Finding the share of N replaced by O that gives YSc2InN4 (P2/m) a chosen lattice parameter c

The aim here is a lattice parameter c of 5.737 Å for YSc2InN4 (P2/m), to within 0.002 Å, by adjusting the share of N replaced by O. Each trial is a calculation with r2SCAN in VASP 6.6.1. It helps to keep in mind that the calculations cover just 0, 6.25, 12.5 and 25 %, and nothing beyond these settings.

At 12.5 %, the starting point, the result is 5.743 Å. Since the result lies above the target and one run says nothing about the trend, a second run follows at 6.25 %. The result is 5.732 Å. The search ends without a match. Between 6.25 % and 12.5 %, which sit next to each other among the available settings, the result passes through 5.737 Å, but neither run lands close enough. Of the two, 6.25 % comes nearest, at 5.732 Å. Interpolating in a straight line suggests the target would be reached at about 9.1 %.